Ionisation energy among films that contain germanium

Target: ionisation energy of 4.62 eV, tolerance 0.10 eV, among 11 films that contain germanium. Ionisation energy is computed per candidate, using r2SCAN+rVV10 in VASP 6.6.1. Structures were relaxed beforehand with PBEsol. For each candidate, band gap is already known from earlier calculations:

\begin{tabular}{lrrr}
\hline
candidate & crystal structure & film & band gap (eV) \\
\hline
PbGeO3(001) & C2/m & 20.1 Å & 1.50 \\
Ge3TeSeS(010) & Cm & 4.0 Å & 1.16 \\
GeSnTeSe(11-20) & R3m & 8.3 Å & 0.73 \\
Sr2Ca2SiGe(100) & Pmn2\_1 & 9.8 Å & 0.41 \\
TiGe2O6(001) & C2 & 11.6 Å & 4.08 \\
SiGe(110) & zinc blende & 9.8 Å, H-capped & 1.27 \\
MgTi2GeO6(0001) & – & 9 Å, Ge at the surface & 2.73 \\
GeSnTeS(11-20) & R3m & 8.3 Å & 0.80 \\
Ge3Sn(11-20) & R3m & 4.2 Å, H-capped & 1.93 \\
Ge2SnSe2S(11-20) & P3m1 & 7.9 Å & 0.96 \\
SiGeO4(010) & Cmmm & 15.3 Å & 2.69 \\
\hline
\end{tabular}

Guide for the selection: in earlier results for films that contain germanium, band gaps and ionisation energies mostly rise together.

1. Starting with TiGe2O6(001), the ionisation energy comes out as 8.73 eV.
2. The result is above target, so SiGe(110), with a smaller band gap of 1.27 eV, is next. It gives 4.65 eV.

Target met. This crystal ends the search after two runs.